I want to find the biaxial strain in the (0001) plane at which the minimum direct gap of Sn3SeS5 (P3m1) reaches 1.233 eV, within 0.005 eV, using PBE+D3(BJ) calculations in VASP. Runs are possible at -0.75, 0, +0.75 and +1.5 % and at no other setting.

First setting tried: 0 %. Result: 1.211 eV.

Too low. With a single point I cannot tell the direction, so I tried -0.75 % as well and got 1.231 eV. Close enough to 1.233 eV. Search done.